Calculations with r2SCAN+D3(BJ) in VASP, one candidate at a time, are used to find which of 12 crystals that contain antimony has a density of 5.20 g/cm³, allowing 0.10 g/cm³.

What is known beforehand is the mean atomic mass of each crystal, listed in the table below.

```
candidate	mean atomic mass (u)
TaSbC2 (P6_3mc)	82
GaSbTe2Se (R3m)	105
In4Sb4Se3S (Cm)	101
Al3Sb2P (Imm2)	59
SiSbTe2S (P1)	87
BiSbTe3 (Cm)	143
BiSbTe2Se (C2/m)	133
Al2SbAs (P-4m2)	63
Sb2AsSe2 (C2/m)	95
In2SbAs (P-4m2)	107
Ga2SbAsN2 (P3m1)	61
Ca3Ag3SbP2 (P-6)	70
```

Among crystals that contain antimony, the mean atomic mass and the density tend to rise together in earlier results, so a higher mean atomic mass points to a higher density. This helps decide where to look.

The search starts with SiSbTe2S, which gives 4.90 g/cm³. The result falls short, which calls for a crystal with a higher mean atomic mass. The choice falls on In4Sb4Se3S, at 101 u, and the calculation gives 5.14 g/cm³. That falls inside the tolerance, so this is the crystal the search set out to find.